## Screening of crystals that contain germanium by mean nearest-neighbour distance

To find which of 12 crystals that contain germanium has a mean nearest-neighbour distance of 1.9360 Å within 0.0300 Å, calculations with PBEsol in VASP were carried out candidate by candidate.

Known values of mean atomic mass for the candidates are given in the table.

```
candidate             mean atomic mass (u)
GeSn2N4 (I-42d)                       52.3
LaGe (Cmcm)                          105.8
InRe6GeC2 (P4/mmm)                   132.9
NiGe2 (Cmce)                          68.0
PtGe2 (Cmce)                         113.4
Zn2Cd2Ge3SnO12 (R3)                   44.2
CdGeP2 (R3m)                          61.7
Mn2CoPdGe2 (P-6m2)                    70.1
WSiGe (I4mm)                          94.9
CoNiSiGe (Pmmm)                       54.6
ZrHfSi2Ge4O16 (C2/m)                  36.3
ZnIn2GeO6 (P4/mmm)                    46.4
```

In the search, use was made of the tendency, seen in earlier results for crystals that contain germanium, of a higher mean atomic mass to go mostly with a larger mean nearest-neighbour distance.

The search was begun with InRe6GeC2, for which 2.2065 Å was obtained.

As the value exceeded the target, LaGe, whose mean atomic mass is lower at 105.8 u, was calculated next and gave 3.0957 Å.

The result for LaGe moved away from the target, contrary to the rule of thumb, so the mean atomic mass does not alone determine the outcome. The search was continued. As the value exceeded the target, ZrHfSi2Ge4O16, whose mean atomic mass is lower at 36.3 u, was calculated next and gave 1.8713 Å.

The two most recent results, joined by a straight line, point to a mean atomic mass of roughly 40.0 u. Zn2Cd2Ge3SnO12, with 44.2 u, is the nearest remaining candidate, and its calculation gave 1.9554 Å.

With this, the sought crystal was found after four runs in total.